Target: an elastic constant C12 of 21.0 GPa, within 0.6 GPa, for one of 13 crystals that contain antimony. Calculations are done one at a time with SevenNet-0+D3(BJ) in SevenNet 0.13.0. Listed here: mean nearest-neighbour distance for every candidate, taken from earlier calculations.

```
candidate,mean nearest-neighbour distance (Å)
Sb2Te2S (R3m),2.90
Sb2As2Te5Se (R3m),2.91
AlGa3Sb2As2 (P3m1),2.50
InSbTe2S (R3m),2.86
Sc2Sb2Te5Se (R3m),2.90
BiSbTeSe2 (R-3m),2.90
In2BiSb (P-4m2),2.86
AlIn6Sb7 (R3),2.78
Sb2S3 (R-3m),2.70
Ga4BiSb3 (P-4m2),2.66
AlGaSbAs (P3m1),2.52
KNa4AgSb2 (R-3m),3.00
Sb2TeSe (P3m1),2.94
```

For crystals that contain antimony, earlier results link a larger mean nearest-neighbour distance with a lower elastic constant C12 in most cases. Candidates are picked with this in mind. Beginning with AlIn6Sb7 gives 35.9 GPa. Since the value is too high, a crystal with a larger mean nearest-neighbour distance is chosen next. This is KNa4AgSb2, with 3.00 Å, and it gives 21.1 GPa. That matches. Search done after two runs.